Goal: a linear thermal expansion coefficient at 300 K of 14.3 ×10⁻⁶/K (tolerance 0.5 ×10⁻⁶/K) for AgBr (rock salt), by adjusting the pressure. Method: PBEsol in VASP. Only the settings 2, 4, 6 and 8 GPa are open to me for calculations.

Starting point: 8 GPa, result 12.6 ×10⁻⁶/K. I started at the end of the available range and got a value that was too low. That leaves only the settings on one side, and I continued with 6 GPa, which gave 14.5 ×10⁻⁶/K. The result lies within the tolerance of the target, so no further runs are needed.